**Finding the biaxial strain in the (110) plane that sets the strain normal to the plane of MoSiGe (I4mm)**

For MoSiGe (I4mm), we search for the biaxial strain in the (110) plane that gives a strain normal to the plane of -0.7 % within 0.1 %. The runs use MACE-MPA-0 in MACE. Calculations are available only at -2.4, -1.2, +1.2 and +2.4 %.

The search begins at +1.2 %, with a result of -0.4 %. So far the value is too high. The next setting is +2.4 %, chosen because a crystal that is stretched in a plane usually gets thinner across it. It gives -0.7 %. This is within the tolerance of the target, so the search stops.